Finding the strain along [001] under uniaxial stress that gives AlGa4InN6 (Cmmm) the wanted volume per atom

At which strain along [001] under uniaxial stress does the volume per atom of AlGa4InN6 (Cmmm) reach 9.820 Å³, within 0.006 Å³? We answer this with calculations using PBEsol in the unnamed code. One practical point before we go on: calculations can be done only at -1.6, -0.8, 0, +0.8 and +1.6 %.

For a start, we try +1.6 %, which gives 9.896 Å³.

The value so far is too high. Since stretching a crystal usually gives it more volume, the next run uses +0.8 %, and it gives 9.864 Å³.

A linear estimate based on the last two runs points to about −0.30 %. At 0 %, the nearest available setting, the result is 9.833 Å³.

We moved in the right direction, but not far enough yet. The next run is at −0.8 %, and it gives 9.805 Å³.

So the search ends without a match. The target, 9.820 Å³, lies between the results of the neighbouring settings −0.8 % and 0 %, and neither is close enough. Of the two, 0 % comes closest with 9.833 Å³. If we join the two results with a straight line, it crosses the target at about −0.37 %.